For GaIn2N3 (P-3m1), the biaxial strain in the (10-10) plane is varied until the calculated density equals 8.169 g/cm³ within 0.010 g/cm³. All runs use LDA in VASP. Only the following settings can be evaluated: 0, +0.75, +1.5 and +2.25 %.

The first run, at +0.75 %, gives 8.336 g/cm³. The value so far is too high. Since stretching a crystal usually lowers its density, the next run uses +1.5 %, which gives 8.256 g/cm³.

The linear estimate based on the last two runs is approximately +2.32 %. The closest setting that can be used is +2.25 %, and it yields 8.171 g/cm³. The result agrees with the target of 8.169 g/cm³ within the tolerance, so no further runs are needed.

The runs described above are listed below in the order in which they were made.

| strain (%) | density (g/cm³) |
|---|---|
| 0.75 | 8.336 |
| 1.5 | 8.256 |
| 2.25 | 8.171 |